Finding the biaxial strain in the (001) plane that gives MnCoNi6 (P4/mmm) a target density

For MnCoNi6 (P4/mmm), I want the biaxial strain in the (001) plane that puts the density at 8.51 g/cm³, within 0.01 g/cm³. The runs use MACE-MPA-0 in MACE. Only the settings 0, +1.5, +3 and +4.5 % can be calculated here.

The run at 0 % comes first and gives 8.62 g/cm³.

Because stretching a crystal usually lowers its density and the current value is too high, the next setting to try is +1.5 %. It gives 8.51 g/cm³.

This is within the tolerance, so I stopped after two runs.